Calculations with r2SCAN in the unnamed code are used to find the biaxial strain in the (0001) plane at which Y2ScAlO6 (P-6m2) attains a volume per atom of 12.78 Å³, to within 0.01 Å³. Runs can be carried out at -0.5, 0, +0.5 and +1 %, and at no other setting.

A first calculation at 0 % yields 12.66 Å³.

It is known that stretching a crystal usually gives it more volume. As the result so far is too low, the search moves to +1 %, where the value is 12.78 Å³.

This value lies within the tolerance of the target, so the search stops here.